At which biaxial strain in the (001) plane does the minimum direct gap of Si3Ge2O10 (C2) reach 4.334 eV, within 0.010 eV? Calculations with PBE in VASP 6.6.1 answer this. Values are available at -0.5, 0, +0.5 and +1 %. Other settings have no entries.

The first run, at 0 %, gives 4.399 eV. Too high. A single run gives no direction, so we try +0.5 %. The result is 4.360 eV. A linear estimate from the last two runs gives about +0.83 %. We run at the nearest setting, +1 %, and get 4.310 eV. No setting meets the target. +0.5 % and +1 % are neighbours, and the target of 4.334 eV lies between their results. Neither result is within the tolerance. The closest is +1 %, with 4.310 eV. A straight line between the two results reaches 4.334 eV at about +0.76 %.

Each run described above appears in the table below, in order.

| strain (%) | minimum direct gap (eV) |
|---|---|
| 0 | 4.399 |
| 0.5 | 4.360 |
| 1 | 4.310 |